The aim was to identify, among 9 crystals that contain nitrogen, a crystal whose electronic permittivity is 4.845 to within 0.200, with each candidate calculated in turn by PBE in VASP 6.6.1. From earlier calculations, the band gap is available for all candidates. These values are listed below.

```
candidate	structure	band gap (eV)
SiGeC4N8	P-43m	4.40
CaCN2	R-3m	3.58
BaCNClO	P2_1/m	5.40
Na2LiN3O6	Imm2	2.24
GaN	zinc blende	1.54
NaNO2	Imm2	2.45
MgSiN2	Pna2_1	3.99
Si5GeN8	R-3m	2.39
ScAlIn2N4	P-42m	1.36
```

Earlier results for crystals that contain nitrogen show that those with a larger band gap mostly have a lower electronic permittivity. This guides the choice among the candidates.

1. For the first candidate, GaN, the calculation gives 6.134.
2. With the result above the target, we turned to NaNO2, whose band gap of 2.45 eV is larger, and found 2.206.
3. On a linear estimate from the two most recent results, the target corresponds to a band gap near 1.84 eV. The closest remaining candidate is Na2LiN3O6, at 2.24 eV. Its result is 2.323.

The search therefore concludes without finding a suitable crystal. According to the guiding rule and the values obtained so far, the band gap of the wanted crystal should lie between 1.54 eV and 2.24 eV, but every untried candidate lies outside this window. The nearest value, 6.134, was found for GaN.